A target minimum direct gap of 2.985 eV, with a tolerance of 0.006 eV, is set for TiO2 (Pnma). The required biaxial strain in the (100) plane is located by calculations with r2SCAN in the unnamed code. The available settings are limited to -1, 0, +1 and +2 %.

The first run, at 0 %, gives 3.079 eV. The value exceeds the target. Since the direction is not known from a single run, a second run is made at +2 %, giving 2.986 eV. The result is close enough to 2.985 eV, so the search is ended. In total, two runs were made.